This report tracks a search among 13 crystals that contain gallium for a band gap of 2.50 eV within 0.20 eV, using PBE0 in VASP, one candidate per run. Relaxation of the structures was done earlier, with PBEsol.

The candidates and their known mean atomic masses are listed below.

| candidate | structure | mean atomic mass (u) |
|---|---|---|
| Ga6AsP3N2 | P1 | 51.18 |
| ScGa3N4 | Pm-3m | 38.77 |
| TaGaCd2Bi4 | Pmm2 | 163.93 |
| GaInO3 | P6_3/mmc | 46.51 |
| GaP | wurtzite | 50.35 |
| Al3GaAs2P2 | R3m | 45.31 |
| Ga3SbAs2 | Imm2 | 80.13 |
| AlGaO3 | R-3 | 28.94 |
| Ga2InB2N5 | I-4m2 | 34.59 |
| ScGaN2 | P-6m2 | 35.67 |
| AlGa2As3 | Imm2 | 65.20 |
| ScAl2GaO6 | P-3m1 | 26.46 |
| Ga3InP4 | P-4m2 | 55.99 |

In earlier results for crystals that contain gallium, the band gap is mostly smaller where the mean atomic mass is higher. This is used to pick candidates.

Starting with Ga6AsP3N2, we obtain a band gap of 3.03 eV. Above target. The next candidate, AlGa2As3, has a higher mean atomic mass of 65.20 u and gives 2.51 eV. This crystal fits the target within tolerance, so the search stops here.